The question here concerns Si2GeN4 (Cc): for what biaxial strain in the (001) plane is its mean nearest-neighbour distance equal to 1.7563 Å, within 0.0010 Å? I address it with MACE-MPA-0, as implemented in MACE 0.3.16. Calculations are available only at the following settings: -3, -2, -1 and 0 %.

The run at 0 %, with which I began, gives 1.7643 Å.

It is known that stretching a crystal usually moves its atoms apart. With the current value too high, this points me towards -1 %, where the result is 1.7566 Å.

This meets the target of 1.7563 Å within the tolerance, which concludes the search.